You wanted to know at which biaxial strain in the (11-20) plane InTlP2 (R3m) has an in-plane stress of 1.2 GPa, to within 0.2 GPa. I ran r2SCAN in the unnamed plane-wave code at several settings to find out. For the setting itself, the options are limited to -2, -1, +1 and +2 %.

First I tried +2 % and got 2.3 GPa.

With the current value too high, and given that more stretching needs more tensile stress, the sensible next step was +1 %. It produced 1.2 GPa.

This lands close enough to the target of 1.2 GPa, and the search ended after two runs.